At which share of O replaced by N does the lattice parameter a of ZnSiO3 (R3m) come to 3.138 Å, within 0.002 Å? Calculations with MACE-MPA-0+D3(BJ) in MACE 0.3.16 answer the question. For this question, the data set offers runs at 0, 4.76, 8.33 and 16.67 % and nowhere else.

The search begins at 0 %, which gives 3.158 Å. A value that is too high at the outermost setting leaves only one direction open. The search therefore tries 4.76 % next and obtains 3.144 Å. The last two runs, joined by a straight line, point to about 6.8 %. The closest available setting, 8.33 %, gives 3.137 Å. With this result inside the tolerance, the search is complete.